### Volume per atom among crystals of three elements

Goal: find, among 9 crystals of three elements, a crystal whose volume per atom is within 0.60 Å³ of 30.11 Å³. The volume per atom of each candidate is calculated separately with SCAN0 in VASP.

The mean atomic mass of each candidate is known in advance:

```json
[
  {"candidate": "LaCuO2 (R-3m)", "mean atomic mass (u)": 59},
  {"candidate": "Al2CdTe4 (P-42m)", "mean atomic mass (u)": 97},
  {"candidate": "Li2SnTe3 (Imm2)", "mean atomic mass (u)": 86},
  {"candidate": "LiAgSe (half-Heusler)", "mean atomic mass (u)": 65},
  {"candidate": "CdGeP2 (I-42d)", "mean atomic mass (u)": 62},
  {"candidate": "LiAgS (half-Heusler)", "mean atomic mass (u)": 49},
  {"candidate": "ZnAl2Te4 (P-42m)", "mean atomic mass (u)": 90},
  {"candidate": "Al2HgTe4 (P-42m)", "mean atomic mass (u)": 109},
  {"candidate": "CdGeAs2 (I-42d)", "mean atomic mass (u)": 84}
]
```

The search draws on a trend seen earlier for crystals of three elements: a higher mean atomic mass mostly comes with a larger volume per atom.

First, Al2HgTe4 is calculated. Its volume per atom is 31.90 Å³.

Since the value is above the target, the next candidate has a lower mean atomic mass: Al2CdTe4 at 97 u, giving 32.22 Å³.

Contrary to the rule of thumb, Al2CdTe4 lies further from the target than the previous candidate. The mean atomic mass evidently does not decide the outcome alone, and the search goes on. To bring the value down, ZnAl2Te4 is chosen for its lower mean atomic mass of 90 u. It yields 30.23 Å³.

This crystal meets the target of 30.11 Å³, and the search stops here.